This section looks for a volume per atom of 21.848 Å³, within 0.500 Å³, among 11 crystals that contain manganese. We compute the volume per atom of each candidate separately, with PBE in the unnamed plane-wave code.

For all candidates, the mean atomic mass is known in advance. It is given below.

| candidate | structure | mean atomic mass (u) |
|---|---|---|
| NbMn | Cmmm | 73.92 |
| MnMoB4 | Pmmm | 32.35 |
| MnNi2Sb | Heusler | 73.52 |
| Mn2Rh2Bi3Sb | Pm | 133.05 |
| MnCoPdPt | Pmmm | 103.84 |
| Mn3Co2Ni | P4/mmm | 56.90 |
| MnPbSe2 | I4_1/amd | 105.02 |
| MnFeCo2Ni2Pt2 | P4mm | 92.02 |
| Mn2AlP | P2_1 | 41.96 |
| MnCr2S4 | spinel | 41.02 |
| MnHgSe2 | R3m | 103.37 |

In earlier results for crystals that contain manganese, the mean atomic mass and the volume per atom mostly rise together. A higher mean atomic mass thus points to a larger volume per atom. This guides the choice.

The search begins with MnMoB4, which gives a volume per atom of 8.300 Å³. The value falls short of the target. A higher mean atomic mass is called for. MnCoPdPt has 103.84 u and gives 13.927 Å³. Too low. The next candidate should have a higher mean atomic mass. Mn2Rh2Bi3Sb, at 133.05 u, gives 22.157 Å³. This crystal meets the target of 21.848 Å³. No more candidates need testing.